# Tuning the transverse strain of Ga4AsP3 (Cm) through the strain along [010] under uniaxial stress

Which strain along [010] under uniaxial stress brings the transverse strain of Ga4AsP3 (Cm) to -0.81 %, within 0.08 %? GFN1-xTB calculations in tblite give the answer. The only available settings are -3, -1.5, +1.5 and +3 %.

The search starts at -3 %, which gives 0.76 %. The value so far is too high. Since a crystal that is stretched in one direction usually shrinks across it, the next run uses +1.5 %, which gives -0.39 %. The linear estimate from the last two runs is about +3.1 %, so the next run is at +3 %, the nearest setting: -0.78 %. This is within tolerance of the target, so the search ends.